Matching a required minimum direct gap within crystals that contain scandium

The target is a minimum direct gap of 0.317 eV, with a tolerance of 0.050 eV, among 12 crystals that contain scandium. Each candidate is calculated separately with LDA in CP2K. The crystal structures were relaxed with PBE+D3(BJ) beforehand, and these calculations use those geometries.

For each candidate the mean atomic mass is already available, as listed here.

| candidate | structure | mean atomic mass (u) |
|---|---|---|
| ScHS2 | Cmc2_1 | 28 |
| Sc2Br3F3 | R3 | 48 |
| Sc2Te2Se | R3m | 85 |
| Sc2Sb2Te3S3 | Cm | 81 |
| Sc4Te3Se3 | P2/m | 80 |
| Sc3BiTe5Se | Cm | 106 |
| Sc2Bi2Te3Se3 | Cm | 113 |
| ScSb3Te2Se4 | R3m | 98 |
| ScSb3Te6 | R3m | 118 |
| ScB7N8 | Amm2 | 15 |
| ScBN2 | R3 | 21 |
| LaScTe3 | P3m1 | 113 |

In earlier results for crystals that contain scandium, the mean atomic mass and the minimum direct gap mostly move in opposite directions. A higher mean atomic mass therefore points to a smaller minimum direct gap, and that guides the choice.

I started with ScBN2 and got a minimum direct gap of 0.542 eV. That is too high, so the next pick has a higher mean atomic mass: Sc2Br3F3, with 48 u. It gives 3.017 eV. Sc2Br3F3 broke the rule of thumb and moved the result away from the target, so more than the mean atomic mass is involved. The search continues. To bring the value down, the next candidate has a higher mean atomic mass: ScSb3Te6 (118 u). The result is 0.296 eV. This is close enough to 0.317 eV, and the search ends here after three runs.